Worked exercise: using LDA in CP2K, determine the pressure for which the lattice parameter c of AlIn2SbAs2 (P3m1) equals 10.43 Å to within 0.01 Å. Only the settings 0, 1, 2 and 3 GPa can be computed. Intermediate values are not available.

The opening run is made at 1 GPa, and it returns 10.48 Å. Our value is too high at this stage. Since pressure usually shortens the lattice parameters, the next setting to try is 3 GPa, and it gives 10.39 Å. The straight line through the last pair of points crosses the target at about 2.1 GPa, so the next run is at 2 GPa, the nearest setting. It yields 10.43 Å. This lies within the tolerance, so we are finished after three runs.